Search of crystals of space group R3m that contain arsenic for a set value of mean nearest-neighbour distance

Among 10 crystals of space group R3m that contain arsenic, one with a mean nearest-neighbour distance of 2.5323 Å is wanted, to within 0.0070 Å. The mean nearest-neighbour distance is obtained for each candidate in turn with PBE, using CP2K.

Known values of mean atomic mass for the candidates are as follows.

\begin{tabular}{lr}
\hline
candidate & mean atomic mass (u) \\
\hline
Al2Ga2AsP3 & 45.2 \\
Al5As2P3 & 37.8 \\
Ga7As3P4 & 59.8 \\
CoAgSi2As2 & 62.1 \\
Al2BiAs & 84.5 \\
In7As3P4 & 82.3 \\
Al7As3P4 & 38.4 \\
Zr2Co2SbAs & 82.8 \\
ZnCoSi2As2 & 55.1 \\
GaIn3AsP3 & 72.8 \\
\hline
\end{tabular}

For crystals of space group R3m that contain arsenic, previous results indicate that the mean atomic mass and the mean nearest-neighbour distance tend to rise together, a higher mean atomic mass mostly accompanying a larger mean nearest-neighbour distance. The next candidate is chosen with this in mind. The first candidate is CoAgSi2As2, with a mean nearest-neighbour distance of 2.4481 Å. This is too low, so the next candidate has a higher mean atomic mass: In7As3P4, with 82.3 u. It gives 2.6099 Å. A linear estimate from the last two results places the target at a mean atomic mass of about 72.6 u. The nearest remaining candidate is GaIn3AsP3, at 72.8 u, which yields 2.5285 Å. The crystal sought has therefore been found, after three runs.